Target: a density of states near the Fermi level of 0.860 states/eV per atom, within 0.010 states/eV per atom. Candidates: 9 crystals that contain cobalt. Method: PBE in Quantum ESPRESSO, one calculation at a time. From earlier calculations, the volume per atom is known for every candidate. It is listed below.

<table>
<tr><th>candidate</th><th>structure</th><th>volume per atom (Å³)</th></tr>
<tr><td>Mn3Co2O5</td><td>R-3m</td><td>10.2</td></tr>
<tr><td>Co2AgIr</td><td>P3m1</td><td>13.7</td></tr>
<tr><td>Rb4CoAuC4</td><td>P-3m1</td><td>27.1</td></tr>
<tr><td>LaCo2Si2</td><td>I4/mmm</td><td>16.1</td></tr>
<tr><td>TaCoRhIr</td><td>Pmmm</td><td>14.0</td></tr>
<tr><td>CoCu</td><td>P4/nmm</td><td>11.4</td></tr>
<tr><td>CoO</td><td>P4_2/mmc</td><td>9.7</td></tr>
<tr><td>FeCo</td><td>Imma</td><td>11.5</td></tr>
<tr><td>MnCoSb</td><td>half-Heusler</td><td>16.5</td></tr>
</table>

For crystals that contain cobalt, a larger volume per atom mostly goes with a lower density of states near the Fermi level. We use this to pick the next candidate.

The first candidate is CoO. Its density of states near the Fermi level comes out at 1.205 states/eV per atom.

Too high. Next comes a crystal with a larger volume per atom, MnCoSb (16.5 Å³). Result: 0.598 states/eV per atom.

From the last two results, a straight line gives a volume per atom of about 13.6 Å³. The candidate Co2AgIr, at 13.7 Å³, is nearest. It gives 0.855 states/eV per atom.

That is close enough to 0.860 states/eV per atom. This crystal is the answer.